### Mean nearest-neighbour distance across crystals that contain lanthanum: locating a match

Which of 12 crystals that contain lanthanum has a mean nearest-neighbour distance of 2.63 Å, within 0.03 Å? Candidates are calculated one by one with HSE06 in the unnamed plane-wave code. For all candidates, the mean atomic mass is available beforehand:

```json
[
  {"candidate": "LaYGa2O6", "structure": "R32", "mean atomic mass (u)": 46.3},
  {"candidate": "La2MoO2", "structure": "I4/mmm", "mean atomic mass (u)": 81.2},
  {"candidate": "La2ScInO6", "structure": "R-3", "mean atomic mass (u)": 53.4},
  {"candidate": "LaLuGa2O6", "structure": "R32", "mean atomic mass (u)": 54.9},
  {"candidate": "LaYV2O8", "structure": "I-4", "mean atomic mass (u)": 38.1},
  {"candidate": "LaZnAuBi2", "structure": "P3m1", "mean atomic mass (u)": 163.8},
  {"candidate": "LaHfN2", "structure": "R-3m", "mean atomic mass (u)": 86.4},
  {"candidate": "La2MgMnO6", "structure": "R-3", "mean atomic mass (u)": 45.3},
  {"candidate": "LaGa3Pt", "structure": "I4mm", "mean atomic mass (u)": 108.6},
  {"candidate": "LaGe2", "structure": "I4_1/amd", "mean atomic mass (u)": 94.7},
  {"candidate": "LaZnPO", "structure": "P4/nmm", "mean atomic mass (u)": 62.8},
  {"candidate": "La2TiInO6", "structure": "R-3", "mean atomic mass (u)": 53.7}
]
```

Among crystals that contain lanthanum, those with a higher mean atomic mass mostly have a larger mean nearest-neighbour distance, according to earlier results. The choice follows that.

La2TiInO6 comes first, with a mean nearest-neighbour distance of 2.12 Å.

The last result is below the target, so the search moves to a higher mean atomic mass. LaGa3Pt, with 108.6 u, gives 2.63 Å.

That matches 2.63 Å within the tolerance, so this is the crystal.